The search is for one of 11 crystals of four elements with a minimum direct gap of 0.79 eV, give or take 0.04 eV. Each candidate is calculated in turn with PBE+D3 in GPAW 26.7.0.

The mean nearest-neighbour distance of every candidate is known from previous calculations. Here they are:

```
candidate           mean nearest-neighbour distance (Å)
AlBPN (R3m)                                       1.770
MgZnAsI (P3m1)                                    2.528
AlGa2InP4 (P-4m2)                                 2.408
Zn2CdHgS4 (P3m1)                                  2.385
ZnCdSeS (Pmm2)                                    2.429
GaBPN (R3m)                                       1.776
BaLiGaP2 (I-4m2)                                  2.654
AlGa2InAs4 (P-4m2)                                2.502
Be2CdHgS4 (P3m1)                                  2.207
Ca2CdHgS4 (P3m1)                                  2.596
MgZnPI (P3m1)                                     2.454
```

Previous results give us a rule of thumb for crystals of four elements. When their mean nearest-neighbour distance is larger, their minimum direct gap is mostly smaller, and this guides the choice.

Our first calculation, for BaLiGaP2, gives 0.59 eV. The result is below the target, so we turn to a crystal with a smaller mean nearest-neighbour distance, namely AlGa2InAs4 (2.502 Å), which gives 0.34 eV. AlGa2InAs4 breaks the rule of thumb. Its result lies further from the target, which shows that the mean nearest-neighbour distance alone does not decide the outcome. Since the value falls short, we look for a smaller mean nearest-neighbour distance and choose Zn2CdHgS4, with 2.385 Å. Its result is 0.79 eV. So this is the crystal we set out to find, and it took three runs to get there.